The question addressed by these LDA calculations in the unnamed plane-wave code is at which biaxial strain in the (010) plane the volume per atom of TaNbO5 (Pmc2_1) equals 17.020 Å³, within a tolerance of 0.060 Å³. Only the settings -1, 0, +1 and +2 % were available for the runs.

At 0 %, the first calculation gives a value of 16.617 Å³. At this point the result is too low. It is known that stretching a crystal usually gives it more volume. This points the search toward +1 %, where the value is 17.030 Å³. Since this falls within the tolerance, the search is finished. An interpolation between the calculated points places the exact value of 17.020 Å³ at about +0.98 %.